# Finding a crystal with a given minimum direct gap among crystals of space group Cm

The task is to find, among 13 crystals of space group Cm, a crystal whose minimum direct gap is 3.20 eV within 0.10 eV. We use PBE in Quantum ESPRESSO 7.5 and calculate one candidate after the other.

The following table shows the volume per atom for all candidates, known from earlier calculations.

```
candidate    volume per atom (Å³)
MgZn5O6                     12.30
Y2In3BN6                    14.90
Al2GaN3                     11.03
Sc3Zn2GaO8                  12.07
ZnGeSn2O4                   17.07
AlGaO3                      10.33
Mg3CdO4                     13.34
Zn2GaIn3O8                  12.77
GaIn3P4                     24.94
InAlN2                      13.04
CuAgN2O4                    16.32
MgCd7Te5Se3                 33.47
Li2CuTeS3I                  24.24
```

Among crystals of space group Cm, earlier results show the minimum direct gap mostly falling as the volume per atom rises: a larger volume per atom usually means a smaller minimum direct gap. This guides the search. For CuAgN2O4, our first candidate, the calculation gives 1.60 eV. The result is below the target. We therefore pick a crystal with a smaller volume per atom, AlGaO3 (10.33 Å³), and get 3.15 eV. This is within the tolerance, so this crystal is the one we were looking for.